Task: find the biaxial strain in the (0001) plane at which the in-plane stress of NbMoS4 (P-3m1) reaches -4.226 GPa, within 0.400 GPa. Calculations with PBE+D3(BJ) in VASP 6.6.1 answer this. Calculations can be set up at -1.6, -0.8, +0.8 and +1.6 % and at no other settings.

Run 1 is at +0.8 %: 2.029 GPa. The value is too high. Since more stretching needs more tensile stress, the next run uses -1.6 %, which gives -4.389 GPa.

The target is met within the tolerance, which ends the search. By interpolation, the setting for exactly -4.226 GPa is about -1.539 %.